Which biaxial strain in the (10-10) plane gives HfTaV4N6 (P3m1) a density of states near the Fermi level of 0.63 states/eV per atom within 0.01 states/eV per atom? Calculations with revPBE in SIESTA answer this. The geometries come from a prior relaxation with r2SCAN. Runs are restricted to -2.4, -1.6, -0.8 and 0 %, with no intermediate settings possible.

We start at −0.8 % and obtain 0.71 states/eV per atom. This is too high, and one run does not show which way to go. A second run at −1.6 % gives 0.66 states/eV per atom. A straight line through the last two runs reaches the target at about −2.08 %. The nearest available setting is −2.4 %, which gives 0.63 states/eV per atom. With the result this close to 0.63 states/eV per atom, within the tolerance, no further runs are needed. The search took three runs.